Which of 9 crystals that contain titanium has a Fermi velocity of 3.50 ×10⁵ m/s, within 0.10 ×10⁵ m/s? The Fermi velocity is calculated with MS2 in GPAW 26.7.0, one candidate at a time. The crystal structures were relaxed beforehand with r2SCAN, a different method from the one used for the values here.

Each candidate's mean atomic mass is known from the start and appears in the following table.

```
candidate,structure,mean atomic mass (u)
TiSn,NiAs type,83.3
TiTaRu2,P4/mmm,107.7
TiNbC2,R-3m,41.2
HfTiN2,P4/mmm,63.6
TiVCN,R3m,31.2
TiWSi2,Pmm2,72.0
Ti2Cu,I4/mmm,53.1
TiPt3,Cu3Au type,158.3
TiGe,NiAs type,60.2
```

Within crystals that contain titanium, the Fermi velocity has mostly been lower where the mean atomic mass is higher, according to earlier results. This rule, limited to crystals that contain titanium, steers the choice of candidates.

For TiVCN, the first candidate, the calculated Fermi velocity is 4.39 ×10⁵ m/s. The value is too high. A higher mean atomic mass should help, so Ti2Cu (53.1 u) is next. Its result is 3.50 ×10⁵ m/s. The search ends with this crystal, after two runs.